# Finding the strain along the line at right angles to a shortest lattice vector under uniaxial stress that gives WMoSe4 (single layer) the band gap we want

For WMoSe4 (single layer), we look for the strain along the line at right angles to a shortest lattice vector under uniaxial stress that brings the band gap to 1.44 eV, within 0.01 eV. Each run uses PBEsol in FLEUR. We take the crystal structures as relaxed beforehand with PBE, and compute everything here on top of them. The runs are limited to 0, +0.75, +1.5 and +2.25 %, and nothing in between.

Running first at 0 %, we get 1.47 eV. Starting at an end of the range, we get a value that is too high. That leaves one direction to search in. +0.75 % comes next and gives 1.44 eV. We now hit 1.44 eV within the tolerance, which finishes the search after two runs.